### The band gap of crystals that contain zinc compared with a target value

Which of 10 crystals that contain zinc has a band gap of 2.4 eV, within 0.1 eV? The band gap is calculated for one candidate at a time, with r2SCAN in GPAW. Values of the formation energy from earlier calculations are given below for all candidates.

\begin{tabular}{lr}
\hline
candidate & formation energy (eV/atom) \\
\hline
ZnSiCl6 (P3) & -1.10 \\
MgZnCd2Te4 (Cm) & -0.68 \\
Zn2GeSnN4 (Pc) & -0.21 \\
ZnIn2Te4 (I-42m) & -0.50 \\
Zn2Pb3Se2S3 (Cm) & -0.68 \\
ZnS (NiAs type) & -0.66 \\
Zn2SeS (P-4m2) & -0.92 \\
LaZn3Si2 (P6/mmm) & -0.17 \\
Zn4SeS3 (Pmm2) & -0.96 \\
ZnGa2 (fluorite) & 0.03 \\
\hline
\end{tabular}

Earlier results for crystals that contain zinc show that those with a higher formation energy mostly have a smaller band gap. This was used to guide the choice of candidates.

The calculation for the first candidate, MgZnCd2Te4, yields 1.6 eV.

With the result too low, Zn4SeS3 is taken next, as its formation energy of −0.96 eV/atom is lower. It gives 2.4 eV.

The target of 2.4 eV is matched within the tolerance by this crystal, and the search was closed after two runs.